The question is this. At which biaxial strain in the (10-10) plane does the volume per atom of Hg2TeSe (R3m) reach 31.7 Å³, within 0.1 Å³? We answer it with calculations using Stillinger-Weber in LAMMPS 22 Jul 2025. Runs can only be made at 0, +1, +2 and +3 %.

The search begins at 0 %, and this run gives 30.8 Å³. Here the result is too low. Since stretching a crystal usually gives it more volume, we can tell where to look rather than guess. The next run uses +1 %, and it yields 31.1 Å³.

A straight line through the last two runs reaches the target at about +3.0 %. The nearest available setting is +3 %, which gives 31.7 Å³. We are now within the tolerance, and the search is complete.

The table below lists every run described above, in the order in which it was made.

| strain (%) | volume per atom (Å³) |
|---|---|
| 0 | 30.8 |
| 1 | 31.1 |
| 3 | 31.7 |